This search looks for the biaxial strain in its plane at which the mean nearest-neighbour distance of SnS2 (single layer) comes to 2.6142 Å, to within 0.0020 Å. PBE calculations, run in Quantum ESPRESSO 7.5. We can compute at 0, +0.75, +1.5 and +3 %, and at no setting in between.

Starting at 0 %: 2.5982 Å. Current result: too low. Because stretching a crystal usually moves its atoms apart, +0.75 % is the setting to try next. The run gives 2.6055 Å. Straight-line estimate: +1.64 %. Next run at +1.5 %, the nearest available, returns 2.6134 Å. The target is met within tolerance after three runs. No further runs.